Finding the strain along [010] under uniaxial stress at which Ru2SiGe (P2_1) reaches a given density

Runs with r2SCAN in the unnamed code were made to find the strain along [010] under uniaxial stress at which Ru2SiGe (P2_1) had a density of 9.157 g/cm³, within 0.004 g/cm³. Calculations could be carried out only at -1.5, -0.75, 0, +0.75 and +1.5 %.

The search began at 0 %, which gave 9.201 g/cm³. The current value was too high, and stretching a crystal usually lowers its density. Accordingly, +0.75 % was chosen as the next setting. Its run gave 9.180 g/cm³. From the last two runs, a linear estimate placed the target near +1.57 %. The nearest available setting, +1.5 %, gave 9.159 g/cm³. This was within the tolerance of the target, and the search ended after three runs.